Which of the crystals that contain zinc meets a set elastic constant C11

The goal is an elastic constant C11 of 157.48 GPa, within 3.00 GPa, among 10 crystals that contain zinc. Each candidate is calculated in turn, using Stillinger-Weber in LAMMPS. Known values of the mean nearest-neighbour distance, taken from earlier calculations, are given for all candidates in the table.

| candidate | structure | mean nearest-neighbour distance (Å) |
|---|---|---|
| ZnHgSe2 | P6_3mc | 2.4971 |
| ZnTe | zinc blende | 2.6418 |
| Zn5TeSe2S2 | I-4m2 | 2.4353 |
| ZnCd7Se8 | P3m1 | 2.5827 |
| Zn3Cd3Se5S | P3m1 | 2.4777 |
| Zn3TeS2 | R3 | 2.4136 |
| Zn2Cd2TeSe2S | R3m | 2.5066 |
| Zn4Te3Se | P3m1 | 2.5676 |
| Zn2Hg4Te3S3 | P3m1 | 2.5607 |
| Zn5TeSeS3 | R3m | 2.3983 |

The choice is guided by earlier results for crystals that contain zinc: where the mean nearest-neighbour distance is larger, the elastic constant C11 is mostly lower.

For ZnHgSe2, the first candidate, the result is 100.40 GPa. With the result too low, we turn to Zn5TeSeS3, which has a smaller mean nearest-neighbour distance (2.3983 Å). Result: 167.53 GPa. A linear estimate based on the last two results gives a mean nearest-neighbour distance of about 2.4131 Å. Of the remaining crystals, Zn3TeS2 is closest at 2.4136 Å, and its result is 156.50 GPa. With this result, the crystal that was looked for is found after three runs.